Among 8 films that contain germanium, one with an electron affinity of 6.34 eV, within 0.10 eV, is sought. Each candidate gets a separate WC calculation in SIESTA.

The mean nearest-neighbour distance of every candidate is known from earlier calculations:

```
candidate          crystal structure                     film  mean nearest-neighbour distance (Å)
GeSnTe2(110)                  P4/mmm                   12.2 Å                                2.885
MgGeSb2(11-20)                  P3m1                    8.9 Å                                2.666
Mg3Ge2O5(001)                      –  10 Å, Ge at the surface                                2.076
GeSnO4(001)                        –    8 Å, O at the surface                                1.904
Ge4SnTe4S(11-20)                 R3m                    8.4 Å                                2.730
GeO2(0001)                    P3_121                    5.6 Å                                1.724
ZnCu2GeSe2S2(110)             Pmn2_1                   10.0 Å                                2.288
Si2GeC(11-20)                   P3m1                    6.8 Å                                2.009
```

Earlier results for films that contain germanium show that a larger mean nearest-neighbour distance mostly goes with a smaller electron affinity. This guides the choice. The first run, on ZnCu2GeSe2S2(110), yields 4.07 eV. Too low, so the search moves to a smaller mean nearest-neighbour distance and takes GeO2(0001) (1.724 Å), which yields 6.31 eV. This crystal fits the target, and no further candidates are needed.